Finding the shear strain between [001] and [100] that gives NbAl2Ni4Mo (P4/mmm) a desired mean nearest-neighbour distance

At which shear strain between [001] and [100] does the mean nearest-neighbour distance of NbAl2Ni4Mo (P4/mmm) come to 2.5450 Å, within 0.0030 Å? We settle this by calculations with PET-OMat-S in UPET 0.3.1. Calculations are available only at the following settings: 0, +1.5, +3 and +4.5 %.

At 0 %, the first run gives 2.5631 Å.

Starting at the limit of the range, the first run gave too high a value. The remaining settings all lie on one side of it. Of these, +1.5 % comes next. Its run gives 2.5463 Å. Since this agrees with 2.5450 Å within the tolerance, the search is complete after two runs.